Finding a wanted maximum zone-centre phonon frequency without LO shift among crystals that contain lead

I sought, among 10 crystals that contain lead, a crystal with a maximum zone-centre phonon frequency without LO shift of 124.5 cm⁻¹ within 30.0 cm⁻¹. The maximum zone-centre phonon frequency without LO shift was computed with PET-OMat-S in UPET, one candidate at a time.

Earlier calculations provide the volume per atom of every candidate, and I collect them here.

```
candidate           volume per atom (Å³)
Na6WPbO8 (P2)                     13.187
Ga2PbH2 (P-3m1)                   16.270
TiCrPb2O6 (P4/mmm)                12.230
RuPbP2 (R3m)                      23.188
YVPb2O6 (Amm2)                    16.213
Zn4Pb4SeS7 (Cm)                   25.009
Sc2SiPb (Pmn2_1)                  22.084
Pb2TeSe (P-4m2)                   44.877
Sn2Pb2TeSe3 (Pmmm)                30.277
SrPbP (P-6m2)                     29.826
```

Earlier results for crystals that contain lead show that those with a larger volume per atom mostly have a lower maximum zone-centre phonon frequency without LO shift. I use this to guide the choice of the next candidate.

The first candidate is Na6WPbO8, with a maximum zone-centre phonon frequency without LO shift of 731.0 cm⁻¹. Since the value exceeds the target, the next candidate should have a larger volume per atom. I chose SrPbP (29.826 Å³) and obtained 171.1 cm⁻¹. The straight line through the previous two points meets the target at a volume per atom near 31.211 Å³. I chose Sn2Pb2TeSe3, at 30.277 Å³, as the nearest remaining candidate and found 139.2 cm⁻¹. That matches the target of 124.5 cm⁻¹, and the search among the crystals is complete.